Goal: among 10 films that contain cadmium, find one whose work function is 3.97 eV within 0.06 eV. Calculations use r2SCAN in the unnamed code, one crystal at a time.

Here is the mean nearest-neighbour distance of each candidate, taken from earlier calculations.

| candidate | crystal structure | film | mean nearest-neighbour distance (Å) |
|---|---|---|---|
| Hf2GaCd(110) | – | 9 Å, Ga at the surface | 2.96 |
| BaCdAgGe2(100) | – | 9 Å, Cd at the surface | 2.73 |
| Cd4TeS3(11-20) | R-3m | 9.7 Å | 2.67 |
| Hf4CdAu(110) | – | 9 Å, Cd at the surface | 2.87 |
| ZnCdO2(010) | Pmn2_1 | 18.3 Å | 1.99 |
| Cd2TeSe(110) | – | 8 Å, Te at the surface | 2.79 |
| Zn2CdCu2AgPt2(110) | – | 9 Å, Cd at the surface | 2.59 |
| CdCN2(10-10) | R-3m | 4.1 Å | 1.47 |
| ThCd2(11-20) | P6/mmm | 15.1 Å | 3.07 |
| Li5Cd2(110) | – | 11 Å, Cd at the surface | 2.87 |

We use a trend from earlier results for films that contain cadmium: where the mean nearest-neighbour distance is larger, the work function is mostly smaller.

For CdCN2(10-10), the first candidate, the work function is 5.37 eV. The value is above the target. We move to a larger mean nearest-neighbour distance and try Zn2CdCu2AgPt2(110) (2.59 Å), which gives 4.60 eV. Since the result is too high, the next candidate has a larger mean nearest-neighbour distance: ThCd2(11-20), at 3.07 Å, giving 3.95 eV. The result meets the target of 3.97 eV, so this is our crystal.